We determine the pressure at which the volume per atom of AlBAsN (R3m) reaches 12.25 Å³ to within 0.02 Å³, using PBEsol calculations in CP2K 2026.2. No settings other than 0, 2, 4 and 6 GPa were included in the calculations.

At 0 GPa, the first run returns 12.58 Å³.

The present value is too high. Because pressure lowers the volume per atom, the appropriate next setting is 2 GPa, and this yields 12.42 Å³.

A linear estimate from the two latest runs gives approximately 4.1 GPa. Running at the nearest available setting, 4 GPa, yields 12.26 Å³.

Agreement with 12.25 Å³ is thus achieved within the tolerance, concluding the search after three runs.